# Dependence of the volume per atom of Gd3AlC (Pm-3m) on the biaxial strain in the (001) plane

The aim is to find the biaxial strain in the (001) plane at which the volume per atom of Gd3AlC (Pm-3m) reaches 24.079 Å³, within 0.030 Å³. Calculations with PBE in VASP 6.6.1 are used to answer this. Calculations are available only at the settings -0.5, 0, +0.5 and +1 %.

The search begins at +1 %, where the result is 24.448 Å³. It is established that stretching a crystal usually gives it more volume. Since the value so far is too high, the search moved to +0.5 %, where the calculation gave 24.270 Å³. A straight line fitted to the previous two runs crosses the target at about -0.04 %. The next calculation uses the closest available setting, 0 %, and yields 24.081 Å³. Since this value is within the tolerance of the target value, no further runs are needed.